### A search over films with (001) faces that contain germanium for a target maximum atomic spin moment

Take 8 films with (001) faces that contain germanium. We look for a maximum atomic spin moment of 2.16 μB, with a tolerance of 0.05 μB. We calculate one crystal after another with PBE in GPAW. Here is the mean nearest-neighbour distance of each candidate. We know these from earlier calculations.

<table>
<tr><th>candidate</th><th>crystal structure</th><th>film</th><th>mean nearest-neighbour distance (Å)</th></tr>
<tr><td>MnGe(001)</td><td>P2_13</td><td>9.5 Å</td><td>2.45</td></tr>
<tr><td>CrGeTe2(001)</td><td>Pnnm</td><td>6.1 Å</td><td>2.82</td></tr>
<tr><td>MnNi2Ge2(001)</td><td>Cmcm</td><td>14.9 Å</td><td>2.39</td></tr>
<tr><td>FeMoGe2(001)</td><td>P2_1</td><td>9.8 Å</td><td>2.40</td></tr>
<tr><td>CoGe(001)</td><td>P2_13</td><td>9.3 Å</td><td>2.37</td></tr>
<tr><td>Fe2SiGe(001)</td><td>P2_1</td><td>9.2 Å</td><td>2.33</td></tr>
<tr><td>MnGaGe(001)</td><td>P4/nmm</td><td>17.6 Å</td><td>2.58</td></tr>
<tr><td>FeGe(001)</td><td>P2_13</td><td>7.0 Å</td><td>2.39</td></tr>
</table>

For films with (001) faces that contain germanium, a larger mean nearest-neighbour distance mostly goes with a larger maximum atomic spin moment. That is what earlier results show. So it guides which candidate we pick.

We start with MnGe(001). The result is 2.96 μB. The value is above the target. Next comes a crystal with a smaller mean nearest-neighbour distance: CoGe(001), at 2.37 Å. Its result is 0.50 μB. Draw a straight line through the last two results. It puts the target at a mean nearest-neighbour distance of about 2.42 Å. Of the crystals left, FeMoGe2(001) comes nearest, at 2.40 Å. It gives 2.20 μB. That is close enough to the target. This crystal is the one, and it took three runs to find.